### Selecting a crystal by volume per atom from crystals of space group P6_3/mmc

Among 8 crystals of space group P6_3/mmc, one with a volume per atom of 37.72 Å³, within 0.40 Å³, was sought by calculating candidates in sequence with VASP and LDA.

The following table gives the known mean atomic mass for every candidate.

```
candidate  mean atomic mass (u)
MoS2                       53.4
Si                         28.1
BaS                        84.7
Be                          9.0
MoSe2                      84.6
ScHO2                      19.5
LaF3                       49.0
TaS2                       81.7
```

In earlier results for crystals of space group P6_3/mmc, those with a higher mean atomic mass mostly had a larger volume per atom. I relied on this when choosing the next candidate.

A first calculation for ScHO2 gave 9.71 Å³. The value was too low. BaS has a higher mean atomic mass (84.7 u) and gave 37.86 Å³. Its value matches the target of 37.72 Å³ within the tolerance, so this is the crystal I was looking for.